Our aim is a volume per atom of 24.1 Å³ for InP (zinc blende), within 0.3 Å³, by choosing the share of In replaced by Ga. We find the right setting through PET-OMat-S calculations done with UPET. We are restricted here to a fixed set of settings, namely 0, 25, 50, 75 and 100 %.

We begin at 25 %, which gives 25.0 Å³. The result exceeds the target, and we do not yet know which way to go. So we try 0 %, where the value is 26.5 Å³. Fitting a straight line to the last two points, we expect the target at roughly 40 %. The closest available choice, 50 %, yields 23.6 Å³. Between 25 % and 50 % there is no further setting to try, and the target of 24.1 Å³ sits between their results without either one being close enough. We therefore report 50 %, whose result of 23.6 Å³ is the closer one. If the value changed linearly between the two, the target would be reached at about 41 %.